This entry tracks a search for the strain along [0001] under uniaxial stress that brings the minimum direct gap of MgGeN2 (R-3m) to 3.975 eV, within 0.010 eV, using HSEsol calculations in VASP. The crystal structures were relaxed beforehand with PBE, a different method from the one used for the values here. Bear in mind that we can only look at -1.6, -0.8, 0, +0.8 and +1.6 %, since those are the settings for which runs can be done here.

The first run, at 0 %, gives 3.875 eV. That is too low, and one run alone does not show which way to move, so a second run was made at -1.6 %. It gives 3.971 eV. This is within the tolerance of the target, so the search stops here after two runs.